Target: a density of states near the Fermi level of 0.58 states/eV per atom for FeCo (CsCl type), within 0.01 states/eV per atom. The thickness of a film with (110) faces is varied in r2SCAN runs with the unnamed code. The only available settings are 6, 8, 10 and 12.1 Å.

A first run at 10 Å yields 0.41 states/eV per atom. Too low. One run gives no direction, so the second is at 12.1 Å, giving 0.36 states/eV per atom. The last step moved away from the target, so the search turns to 8 Å, on the other side. It gives 0.46 states/eV per atom. The last step moved toward the target but fell short, so the next run is at 6 Å, further on. It gives 0.58 states/eV per atom. The result is within tolerance, which ends the search after four runs.